For SrTi2PbO6 (I-42m), which pressure gives a minimum direct gap of 1.809 eV, within 0.010 eV? We answer this with calculations in GPAW, using PBEsol. Only the settings 0, 4, 8, 12 and 16 GPa are available for calculation.

We begin at 0 GPa, which gives 1.988 eV.

With the first setting already at the limit of the range and its result too high, every remaining candidate lies on one side. Next in line is 8 GPa, with a result of 1.895 eV.

A linear estimate from the last two runs puts the target at roughly 15.4 GPa. We therefore run at 16 GPa, the closest available setting, and obtain 1.789 eV.

As the target lies between the results for 8 GPa and 16 GPa, a run at 12 GPa, between them, comes next. It gives 1.841 eV.

No available setting meets the tolerance. The neighbouring settings 12 GPa and 16 GPa give results on either side of 1.809 eV, and the closest is 16 GPa, at 1.789 eV. Interpolating linearly between them, the target would be reached at roughly 14.5 GPa.